The aim here is to find the pressure at which GaInN2 (P4/mmm) attains a lattice parameter a of 3.08 Å, to within 0.01 Å. The answer comes from calculations with PBEsol, run in VASP. Within this study, a crystal can be computed at 0, 5, 10 and 20 GPa only.

Starting at 0 GPa gives a value of 3.17 Å.

It is well established that pressure usually shortens the lattice parameters. As the current result was too high, the setting 10 GPa was the sensible next choice, and it returned 3.12 Å.

Drawing a straight line through the last two points places the target near 18.0 GPa. The run is made at 20 GPa, the nearest possible setting, and returns 3.08 Å.

This meets the target within the tolerance, and three runs were needed in all.

The table below lists every run described above, in the order in which the runs were carried out.

```
pressure (GPa)  a (Å)
0                3.17
10               3.12
20               3.08
```